Using VASP 6.6.1 with rVV10, a series of runs is made to locate the share of Se replaced by S at which the band gap of Ge2SnPbSe4 (Pm) matches 0.91 eV to within 0.03 eV. The available runs are restricted to 0, 25, 50, 87.5 and 100 %.

Run one is made at 50 % and gives 0.83 eV.

The value is too low. With only one point there is no indication of direction, so a second run follows at 25 %, giving 0.73 eV.

The last two points, joined by a straight line, meet the target at around 70 %. Taking the nearest available setting, 87.5 %, the result is 0.96 eV.

Between the adjacent settings 50 % and 87.5 % the result crosses 0.91 eV, but neither result is within tolerance, so no available setting qualifies. The closest is 87.5 % (0.96 eV). Interpolating linearly between them gives an estimate of about 73 %.